This entry searches for the share of Te replaced by Se at which PbTe (rock salt) has a volume per atom of 28.409 Å³, within 0.200 Å³. All runs use LDA in CP2K 2026.2. Runs are available only at 0, 25, 50, 75 and 100 %.

Starting at 50 % gives 29.592 Å³. The value is above the target. With one run the direction is not known, so the second run is at 25 %. Result: 30.842 Å³.

A straight line through the last two runs reaches the target at about 74 %. The nearest setting available is 75 %. It gives 28.287 Å³. This is within the tolerance. The search ends.